The question addressed here is which pressure brings the change in volume per atom of Ag3AsSe3 (R3c) to −13.443 %, to within 0.400 %, and it is answered by a series of r2SCAN calculations with VASP 6.6.1. Only the settings 1.5, 3, 4.5 and 6 GPa are admissible in the runs, which means that the search proceeds over these values alone.

We begin at 4.5 GPa, where the calculation yields −11.030 %. Because the value is too high and the direction of the change is not yet known, a second calculation is carried out at 3 GPa, giving −8.181 %. The linear estimate from the last two runs places the target at roughly 5.8 GPa, so the next run is made at 6 GPa, the nearest setting available. It gives −13.438 %. The result therefore agrees with the target of −13.443 % within the tolerance, and no further runs are needed.

The runs described above are listed in the table below in the order in which they were carried out.

```json
[
  {"pressure (GPa)": 4.5, "change in volume (%)": -11.030},
  {"pressure (GPa)": 3, "change in volume (%)": -8.181},
  {"pressure (GPa)": 6, "change in volume (%)": -13.438}
]
```